### Crystals that contain tantalum screened for a given formation energy

This page records a search among 9 crystals that contain tantalum for a formation energy of -0.69 eV/atom, within 0.03 eV/atom. Each candidate is calculated in turn with rev-vdW-DF2 in VASP.

For reference, mean nearest-neighbour distance is listed below for all candidates, taken from calculations made earlier.

| candidate | mean nearest-neighbour distance (Å) |
|---|---|
| TaSe2 (CdI2 type) | 2.6058 |
| Ta2W2Te7S (Cm) | 2.6758 |
| TaNbTe2SeS (P3m1) | 2.6301 |
| ZrTa2SnS8 (P2) | 2.4724 |
| TaNbW2Se8 (P-6m2) | 2.5755 |
| TiTaSnS6 (R3) | 2.4285 |
| TaPt2SnSe8 (P2/m) | 2.5814 |
| TaPb2BiO6 (Pmm2) | 2.0953 |
| Ta2Al3Ni (P6_3/mmc) | 2.5768 |

Earlier results for crystals that contain tantalum show that those with a larger mean nearest-neighbour distance mostly have a higher formation energy. This was used to guide the choice of candidates.

The first candidate is Ta2Al3Ni, for which -0.47 eV/atom is obtained.

The value lies above the target, and a candidate with a smaller mean nearest-neighbour distance is taken: TiTaSnS6 (2.4285 Å), which gives -1.01 eV/atom.

Following a straight line through the last two results, a mean nearest-neighbour distance of about 2.5164 Å should fit. ZrTa2SnS8, with 2.4724 Å, is the nearest remaining and gives -1.11 eV/atom.

The rule of thumb is not followed by ZrTa2SnS8, whose result lies further from the target. Other factors than the mean nearest-neighbour distance must play a part, and the search is continued. With the result below the target, TaNbW2Se8 is calculated next, as its mean nearest-neighbour distance of 2.5755 Å is larger. This yields -0.68 eV/atom.

The search is complete at this point. The crystal sought is this one, found after four runs.